We look for a band gap of 1.25 eV, within 0.05 eV, among 11 crystals that contain iodine. Each candidate is calculated separately. The method is PBE+D3(BJ), the program GPAW. The table shows the volume per atom for each candidate. These values come from earlier calculations.

| candidate | structure | volume per atom (Å³) |
|---|---|---|
| AgI | zinc blende | 34.547 |
| WPI | P-6m2 | 19.689 |
| YTaIBr7 | P1 | 33.643 |
| As4Se3SI4 | Pm | 27.646 |
| ScCuI2F2 | P4mm | 21.374 |
| CdHgI2Br2 | P-4m2 | 36.696 |
| ZnAl2P2I2 | Fmm2 | 26.578 |
| OsI2Cl2 | Cmmm | 25.861 |
| CaZnAsI | P3m1 | 31.332 |
| Zn2PI | R3m | 25.132 |
| Hg2PI | P3m1 | 31.985 |

Earlier results for crystals that contain iodine show a pattern. Those with a larger volume per atom mostly have a larger band gap. We use this to choose the next candidate. Our first choice is As4Se3SI4. The calculated band gap is 0.99 eV. Too low. We need a larger volume per atom, so we take CaZnAsI (31.332 Å³). It gives 0.00 eV. Against the rule of thumb, CaZnAsI takes us away from the target. The volume per atom is not the only factor. The search continues. With the result too low, CdHgI2Br2 is selected for its larger volume per atom (36.696 Å³). Its calculated value is 1.27 eV. So this is the crystal we were looking for.